We want to find the biaxial strain in the (100) plane at which TiNbO4 (Pca2_1) has a density of 4.870 g/cm³, give or take 0.008 g/cm³. To find it, we run PBE calculations in VASP 6.6.1. The available settings are limited to -3.6, -2.4, -1.2 and 0 %.

Starting at 0 %, the result is 4.814 g/cm³.

Our current value is too low, and stretching a crystal usually lowers its density. The search therefore moves to -2.4 %, which gives 4.917 g/cm³.

Drawing a straight line through the last two results, we expect the target near -1.3 %. We take the closest available setting, -1.2 %, and get 4.865 g/cm³.

This is close enough to the target, and no further runs are needed.